**Finding the pressure that gives SrTiSi2 (Pmc2_1) a chosen density**

For SrTiSi2 (Pmc2_1), the pressure is to be found at which the density comes to 4.204 g/cm³ ± 0.030 g/cm³. Each setting is calculated with PET-OMAD-S in UPET. The possible settings for a run are limited to 0, 2, 4 and 8 GPa, so the answer has to be found among these values.

The first run, at 0 GPa, gives 3.694 g/cm³. The present result is too low, and pressure raises the density. This points to 2 GPa as the next setting. There the value comes out at 3.814 g/cm³. From the last two results a linear estimate of 8.5 GPa follows. The nearest available setting to this is 8 GPa, which gives 4.202 g/cm³. With this the target of 4.204 g/cm³ is met within the tolerance, and the search is complete.

The following table gathers the runs described so far, listed in the sequence in which they were performed.

\begin{tabular}{lr}
\hline
pressure (GPa) & density (g/cm³) \\
\hline
0 & 3.694 \\
2 & 3.814 \\
8 & 4.202 \\
\hline
\end{tabular}